For Cs2Sn2I3Br3 (Pmmm), find the biaxial strain in the (001) plane that gives a strain normal to the plane of 0.200 %, within 0.040 %. Method MACE-MPA-0+D3(BJ), program MACE. The settings are limited to -1.5, -0.75, +0.75 and +1.5 %.

Beginning at +0.75 %: -0.221 %. The value is too low. Since a crystal that is stretched in a plane usually gets thinner across it, the next setting is -0.75 %, which gives 0.214 %. This lies within tolerance. No further runs are needed. Interpolated between the runs, the setting for exactly 0.200 % is about -0.702 %.